At what pressure does the mean nearest-neighbour distance of TiMnO3 (R3c) reach 1.919 Å, within 0.001 Å? Calculations with PET-OMat-S in UPET were used to find out. Calculations are available only at the following settings: 0, 2.5, 5, 7.5 and 10 GPa.

Starting from 0 GPa, the first result is 1.924 Å. The value so far is too high. Since pressure usually brings the atoms closer together, the next setting to try is 2.5 GPa, which gives 1.920 Å. This is within the tolerance of the target, so the search stops here after two runs.